Which of the crystals of four elements has the wanted volume per atom

Among 13 crystals of four elements, the question is which has a volume per atom of 17.119 Å³, within 0.600 Å³. To answer it, candidates are calculated in turn with PBEsol in the unnamed plane-wave code.

Before the search begins, the mean atomic mass is already available for every candidate, as shown below.

| candidate | structure | mean atomic mass (u) |
|---|---|---|
| FeNiC2O6 | R-3 | 23.46 |
| Ti4V2CN | P-3m1 | 39.92 |
| Zr2Ti2CuAg | P4mm | 74.93 |
| LiGeBO4 | I-4 | 22.05 |
| LiLa2NiSb4 | P-4m2 | 103.81 |
| HgPbSeS | P4/mmm | 129.71 |
| TaV2WC4 | C2/m | 64.34 |
| MgZrInNi2 | Cmmm | 69.55 |
| Mn3Co2PtSb3 | P3m1 | 93.67 |
| AlGa2InS6 | R3 | 47.36 |
| TaV2WO8 | Cmm2 | 49.56 |
| CuAgSi4Sb6 | Cm | 84.53 |
| Zr2HfTiO8 | I-42m | 44.73 |

For crystals of four elements, previous results suggest a simple guide: where the mean atomic mass is higher, the volume per atom is mostly larger as well. The candidates are picked with this in mind. First calculated is FeNiC2O6, and the result is 9.056 Å³. The value is too low. A higher mean atomic mass should help, so TaV2WC4 (64.34 u) is next. Its result is 9.711 Å³. Since the result lies below the target, we turn to a crystal with a higher mean atomic mass. This is LiLa2NiSb4, at 103.81 u, and it gives 23.987 Å³. Joining the last two results by a straight line, the target falls at a mean atomic mass of roughly 84.82 u. Among those left, CuAgSi4Sb6 with 84.53 u is nearest, and its result is 27.019 Å³. Contrary to the rule of thumb, CuAgSi4Sb6 takes the value further from the target. Clearly the mean atomic mass is not the only factor, and we go on. Since the result lies above the target, we turn to a crystal with a lower mean atomic mass. This is MgZrInNi2, at 69.55 u, and it gives 16.448 Å³. A linear estimate from the last two results places the target near a mean atomic mass of 70.50 u. The closest remaining candidate is Zr2Ti2CuAg, at 74.93 u. It gives 17.657 Å³. This crystal is the one that was looked for, so the search ends here.